**A target band gap for CsLuS2 (P6_3/mmc) and the biaxial strain in the (0001) plane that yields it**

The band gap of CsLuS2 (P6_3/mmc) depends on the biaxial strain in the (0001) plane. We look for the biaxial strain in the (0001) plane that gives 1.960 eV, within 0.020 eV. For this we run TPSS calculations in VASP. The crystal structures were relaxed beforehand with PBEsol. Only a fixed set of settings is available. These are -3, -1.5, 0, +1.5 and +3 %.

We start at 0 %. The result is 2.241 eV. The result is above the target. We do not yet know the direction. A second run at +1.5 % gives 2.292 eV. The result drifted from the target. So we turn around and run at -1.5 %. It gives 2.103 eV. The last two runs give a linear estimate of about -3.8 %. The nearest available setting is -3 %. There we get 1.947 eV. The value lies within the tolerance. We stop after four runs.